Sought here is the thickness of a film with (010) faces at which ScAlN2 (Pna2_1) attains a band gap of 3.0 eV, within 0.1 eV, as calculated with HSE06 in VASP. Before these calculations, all structures had been relaxed with r2SCAN. For this search, the permitted settings are 3.4, 6.8, 10.3 and 13.7 Å and no others.

The first run, at 6.8 Å, gives 3.5 eV. With the value above the target and only one run so far, a second run at 10.3 Å is needed. It yields 3.6 eV. Turning the other way, to 3.4 Å, yields 3.0 eV. With this, the search is complete after three runs.

All runs described above are listed below in the order in which they were made.

```
thickness (Å)	band gap (eV)
6.8	3.5
10.3	3.6
3.4	3.0
```